At which biaxial strain in the (0001) plane does the volume per atom of ZrSe2 (CdI2 type) come to 24.9 Å³, within 0.1 Å³? This is answered with LDA in CP2K. The calculations cover only the settings 0, +1, +2 and +3 %.

A first run is made at 0 %. The result is 23.8 Å³. The result so far is too low. Since stretching a crystal usually gives it more volume, the next setting is +1 %. It gives 24.2 Å³. A linear estimate from the last two runs puts the target near +2.8 %. The closest available setting is +3 %, which gives 24.9 Å³. The result is close enough to the target. The search took three runs.

The following table gives every run in this section, in the order in which it was carried out.

| strain (%) | volume per atom (Å³) |
|---|---|
| 0 | 23.8 |
| 1 | 24.2 |
| 3 | 24.9 |